## Which of the crystals that contain arsenic has the wanted volume per atom

Which of 15 crystals that contain arsenic has a volume per atom of 20.565 Å³, within 0.600 Å³? To find out, I calculated the volume per atom for one candidate at a time. I used HISS in the unnamed plane-wave code. Each candidate has a known mean atomic mass. These values are given below.

\begin{tabular}{lrr}
\hline
candidate & structure & mean atomic mass (u) \\
\hline
B2AsN & P-4m2 & 27.6 \\
In6SbAs4P & P3m1 & 95.1 \\
B4As3P & Cm & 37.4 \\
MgBeSi2As4 & I-4 & 48.6 \\
Mo3As2P & P-62c & 78.1 \\
Zn3In3AsP2Te3 & Cm & 88.4 \\
B2AsP & Cm & 31.9 \\
MoAs & WC type & 85.4 \\
Al3InAs4 & Pmm2 & 61.9 \\
MgGeAs2 & I-42d & 61.7 \\
CdGeAs2 & I-42d & 83.7 \\
Ga6SbAs4P & P3m1 & 72.6 \\
GaAs & wurtzite & 72.3 \\
NbAs & I4\_1md & 83.9 \\
CdGeAsP & I2\_12\_12\_1 & 72.7 \\
\hline
\end{tabular}

Among crystals that contain arsenic, a higher mean atomic mass mostly goes with a larger volume per atom. This is known from earlier results. It helps us choose the next candidate. The search begins with In6SbAs4P. Its volume per atom is 28.368 Å³. Since the value is too high, the search moves to a lower mean atomic mass. The next candidate is Al3InAs4, with 61.9 u. It gives 23.828 Å³. From the last two results, a straight line points to a mean atomic mass near 38.0 u. Among those left, B4As3P has the closest value, 37.4 u. The calculation gives 12.892 Å³. A straight line through the last two results puts the target at a mean atomic mass of about 54.6 u. Of the remaining candidates, MgBeSi2As4 comes nearest, with 48.6 u. It gives 20.878 Å³. This crystal meets the target. No further candidates need to be checked.